The aim is to find the strain along [0001] under uniaxial stress at which the volume per atom of CoPtO2 (R-3m) reaches 10.186 Å³, within 0.008 Å³. Calculations with PET-OMAD-S in UPET 0.3.1 are used to answer this. Because the runs were restricted to -1.5, 0, +1.5 and +3 %, intermediate settings are not considered here.

The first run, at 0 %, gives 10.070 Å³. It is known that stretching a crystal usually gives it more volume. With the current value too low, the search therefore continues at +1.5 %, where the result is 10.123 Å³. According to a linear estimate from the last two runs, the target lies at about +3.3 %. A run at the nearest available setting, +3 %, gives 10.182 Å³. Since the target of 10.186 Å³ is met within the tolerance, the search stops here.